Finding the biaxial strain in the (111) plane that gives InAs (zinc blende) a chosen maximum zone-centre phonon frequency without LO shift

At which biaxial strain in the (111) plane does the maximum zone-centre phonon frequency without LO shift of InAs (zinc blende) reach 222 cm⁻¹, within 1 cm⁻¹? Calculations with GFN1-xTB in tblite answer this. Calculations are available only at the following settings: -1.2, 0, +1.2 and +2.4 %.

The first run, at +1.2 %, gives 225 cm⁻¹. Too high, then. One result alone does not show the direction, so the next run is at 0 %. The result is 228 cm⁻¹. From a straight line through the two most recent results, the target lies at about +2.4 %. So the next run is at +2.4 %, the nearest available setting. It gives 222 cm⁻¹. With this, the target of 222 cm⁻¹ is met within the tolerance, and the search is complete.

To summarize, the table that follows gives each run in turn, in the order in which they were made.

| strain (%) | max. phonon at Γ, no LO shift (cm⁻¹) |
|---|---|
| 1.2 | 225 |
| 0 | 228 |
| 2.4 | 222 |